At which thickness of a film with (010) faces does the surface energy of VCoSi (Pnma) come to 2.716 J/m², within 0.005 J/m²? We determine this with MACE-MPA-0 in MACE. Only the settings 3.5, 5.3, 7 and 8.8 Å are open to calculation.

At 7 Å, the first run yields 2.700 J/m². Since the result is too low and one run does not fix the direction, a second run follows at 5.3 Å. It gives 2.646 J/m². The last step goes the wrong way, so we turn to 8.8 Å, on the other side, and obtain 2.713 J/m². This lies within the tolerance of the target, so the search ends.

For reference, the table below collects every run from the preceding paragraphs in chronological order.

| thickness (Å) | surface energy (J/m²) |
|---|---|
| 7 | 2.700 |
| 5.3 | 2.646 |
| 8.8 | 2.713 |